## Screening crystals that contain gallium for a wanted value of the band gap

The task is to find, among 13 crystals that contain gallium, one with a band gap of 5.571 eV ± 0.080 eV. Candidates are calculated one after another with r2SCAN+rVV10 in VASP. Lattice and atomic positions were taken from an earlier relaxation carried out with PBEsol.

The following table lists the candidates with their mean atomic mass, which is known beforehand.

| candidate | mean atomic mass (u) |
|---|---|
| AlGaS3 (Imma) | 39 |
| Li2AlGaO4 (C2/m) | 22 |
| Ga2IrRu (Heusler) | 108 |
| ScGaN2 (P4/mmm) | 36 |
| AlGaIn2Se6 (R3) | 80 |
| Y6ScGaN8 (C2/m) | 48 |
| Ga2InBi2P (I-4m2) | 117 |
| GaBSbN (R3m) | 54 |
| Ga3BAs4 (R3m) | 65 |
| Ga2PBr (P4/mmm) | 63 |
| BaGa2SnO6 (R32) | 49 |
| AlGaInN3 (Cc) | 42 |
| Sc4AlGa3N8 (Cm) | 33 |

For crystals that contain gallium, earlier results suggest that the mean atomic mass and the band gap mostly move in opposite directions. Candidates with a higher mean atomic mass are therefore expected to have a smaller band gap.

We start with AlGaIn2Se6. Its band gap comes out as 0.219 eV. The value is too low, so the search turns to a lower mean atomic mass: Li2AlGaO4, at 22 u, gives 5.607 eV. The result matches the target of 5.571 eV within the tolerance, and this crystal is the one sought. The search ends after two runs.